The aim is to find the pressure at which the volume per atom of ZnPbTe2 (I4/mcm) reaches 28.139 Å³, within 0.200 Å³. This is determined by calculations with r2SCAN+SOC in the unnamed plane-wave code. No settings other than 0, 2, 4 and 8 GPa are accessible in the calculations.

At 0 GPa, the first calculation yielded 28.689 Å³. As the result is too high and pressure lowers the volume per atom, the search was moved accordingly. With 4 GPa, 26.503 Å³ was obtained.

The target lies between the results at 0 GPa and 4 GPa, so 2 GPa, between the two, was tried next. It gave 27.474 Å³. No setting meets the target. The target of 28.139 Å³ lies between the results for the neighbouring settings 0 GPa and 2 GPa, but neither is within the tolerance. The closest result, 28.689 Å³, was obtained with 0 GPa. Linear interpolation between the two results reaches the target at about 0.9 GPa.